ScN (zinc blende): search over share of Sc replaced by In for a target lattice parameter a

Calculations with PBE in ABINIT 10.8.3 were used to find the share of Sc replaced by In that brought the lattice parameter a of ScN (zinc blende) to 5.0544 Å, within 0.0080 Å. We could run the calculations at 0, 25, 50, 75 and 100 %, and at no other settings.

Run 1 was made at 75 % and gave 5.0086 Å. Since the value was too low and one run gave no direction, the next run was placed at 50 %. Result: 4.9679 Å. The result moved away from the target, so the setting was changed to 100 %, on the other side. Result: 5.0500 Å. The search ended here, since the result was inside the tolerance. Total: three runs.